Which of these 9 crystals that contain silver has a formation energy of -1.0556 eV/atom, within 0.0700 eV/atom? I calculated the formation energy with LAK in VASP, one candidate at a time. Earlier calculations already give the mean nearest-neighbour distance for all candidates. Here they are:

\begin{tabular}{lrr}
\hline
candidate & structure & mean nearest-neighbour distance (Å) \\
\hline
BaSrAgSbO6 & I-4 & 2.1490 \\
NaAgS & I4/mmm & 2.5084 \\
CaAg2IN & P4/mmm & 2.5501 \\
NbCo2Ag & Heusler & 2.6431 \\
InAgSeS & I2\_12\_12\_1 & 2.5710 \\
Ba2AgSbO6 & I4/m & 2.1707 \\
Ag2WSnO6 & R-3 & 2.0548 \\
CoAgO2 & R-3m & 2.1128 \\
NaAgO & I4/mmm & 2.1824 \\
\hline
\end{tabular}

The choice follows a trend seen earlier among crystals that contain silver, where a larger mean nearest-neighbour distance mostly goes with a higher formation energy. First candidate: InAgSeS, with -0.6710 eV/atom. Since the result is above the target, I picked NaAgS, with a smaller mean nearest-neighbour distance of 2.5084 Å. Its result is -0.8169 eV/atom. To bring the value down I chose NaAgO, with a smaller mean nearest-neighbour distance (2.1824 Å). It gives -1.0434 eV/atom. This is the crystal I was looking for, so the search ends here.